# Crystals of two elements: identification of a crystal with a specified mean nearest-neighbour distance

Among 10 crystals of two elements, a crystal with a mean nearest-neighbour distance of 3.5398 Å, within 0.0600 Å, was sought. The mean nearest-neighbour distance was calculated for one candidate at a time with PBE in Quantum ESPRESSO.

Known values of the mean atomic mass for the candidates are as follows.

```
candidate	structure	mean atomic mass (u)
Ta3Al5	Pmmm	85
InMo	CsCl type	105
SnP	rock salt	75
GeO2	P4_32_12	35
Ta2O5	Cmmm	63
LaBi	CsCl type	174
NiO	P4_2/mmc	37
GaRu	CsCl type	85
TlI	rock salt	166
MgSe	wurtzite	52
```

Among crystals of two elements, a higher mean atomic mass has mostly gone with a larger mean nearest-neighbour distance in earlier results, and the selection was made accordingly.

The search starts with GeO2, which gives 1.7662 Å.

This is below the target, so a crystal with a higher mean atomic mass was chosen next: LaBi, whose mean atomic mass is 174 u. It gives 3.5107 Å.

With this result within the tolerance, the search is complete. It required two runs.